## Finding the share of Se replaced by O that gives Zn4TeSe3 (P-43m) the wanted mean nearest-neighbour distance

For Zn4TeSe3 (P-43m), I'm looking for the share of Se replaced by O that gives a mean nearest-neighbour distance of 2.5291 Å ± 0.0200 Å, using MACE-MPA-0 in MACE. Calculations were possible at 0, 33.3, 66.7 and 100 %, and at no other settings.

Starting at 33.3 % gives 2.2367 Å. Below target. To see which way to go, the next run is at 100 %, with 2.1192 Å. Wrong direction. Going to the other side, at 0 %, gives 2.5280 Å. Good enough. The search ends here, after three runs in total.

All runs described above are collected in the table below, in run order.

| share replaced (%) | mean nearest-neighbour distance (Å) |
|---|---|
| 33.3 | 2.2367 |
| 100 | 2.1192 |
| 0 | 2.5280 |